Locating a target formation energy among crystals of space group P-6m2 that contain sulfur

This search covers 9 crystals of space group P-6m2 that contain sulfur, and the aim is a formation energy of -0.539 eV/atom within 0.040 eV/atom. Candidates are calculated one by one with LDA in SIESTA.

The following table gives the mean atomic mass of each candidate, which is already known.

```
candidate  mean atomic mass (u)
VReTe2S2                  92.75
Sc2GaInS6                 46.68
ReWSe2S2                  98.69
LiScS2                    29.00
NbReMo2S8                 60.62
ZrTaS4                    66.74
Mo3SnS8                   55.25
HfMoS4                    67.11
TaNbMo2S8                 60.19
```

Guiding the choice is a trend seen in earlier results for crystals of space group P-6m2 that contain sulfur, where a higher mean atomic mass mostly goes with a higher formation energy. Starting with TaNbMo2S8, the calculation gives -1.327 eV/atom. Too low. Next comes ReWSe2S2, whose mean atomic mass is higher, at 98.69 u, and its result is -0.514 eV/atom. Here the search stops, since this crystal meets the target within the tolerance.